This section seeks the pressure that brings the density of GaAlN2 (P3m1) to 4.77 g/cm³ within 0.01 g/cm³, using a series of PET-OMAD-S calculations in UPET 0.3.1. The set of settings at which calculations were possible is limited to 0, 3, 6, 9 and 12 GPa.

At 0 GPa, the initial run yields 4.74 g/cm³. The value obtained so far is too low. Since pressure raises the density, the next run uses 6 GPa, which gives 4.88 g/cm³. With the target bracketed by the runs at 0 GPa and 6 GPa, the next calculation is made at 3 GPa, within that interval, yielding 4.81 g/cm³. Between the adjacent settings 0 GPa and 3 GPa the result passes the target of 4.77 g/cm³, but neither lies within the tolerance. The nearest result is that of 0 GPa, namely 4.74 g/cm³. By linear interpolation, the target would be reached at about 1.3 GPa.